Crystals that contain beryllium: picking a crystal with the desired longitudinal speed of sound

The target is a longitudinal speed of sound of 6.2 km/s, with a tolerance of 0.1 km/s, among 8 crystals that contain beryllium. Each candidate is calculated separately with LDA in GPAW. Every candidate has a known mean atomic mass, shown in the following table.

| candidate | structure | mean atomic mass (u) |
|---|---|---|
| Be2CuAs2 | P-3m1 | 46.3 |
| Be2Ge | antifluorite | 30.2 |
| TiBeSi | P6_3/mmc | 28.3 |
| BeCd2Te2S | I-4m2 | 86.8 |
| BeTe | zinc blende | 68.3 |
| BeCd2Se3 | I-4m2 | 78.5 |
| BeHgS2 | P-4m2 | 68.4 |
| BeGaAgS3 | P-1 | 47.1 |

In earlier results for crystals that contain beryllium, the mean atomic mass and the longitudinal speed of sound mostly move in opposite directions. A higher mean atomic mass therefore points to a lower longitudinal speed of sound, and that guides the choice. I started with BeHgS2 and got a longitudinal speed of sound of 4.5 km/s. Too low. The next candidate is Be2CuAs2, whose mean atomic mass is lower at 46.3 u, and it gives 5.2 km/s. The last result lies below the target. Going to a lower mean atomic mass, the choice is Be2Ge with 30.2 u, giving 6.6 km/s. No hit this time. The computed values point to a mean atomic mass between 30.2 u and 46.3 u for the crystal we are after, and no remaining candidate sits in that range. Be2Ge came closest with 6.6 km/s.